This section finds the biaxial strain in the (001) plane at which the band gap of BaSrZrSnO6 (F-43m) comes to 4.274 eV, within 0.030 eV, using calculations with LDA in VASP 6.6.1. Structural relaxation was done beforehand with PBEsol, a different method from that of the calculations themselves. Calculations are available only at -1.2, 0, +1.2 and +2.4 %.

A first run at +1.2 % yields 4.067 eV. That is too low. To find out which way the value moves, a second run is made at 0 %, and it gives 4.264 eV. This meets the target of 4.274 eV within the tolerance, which ends the search.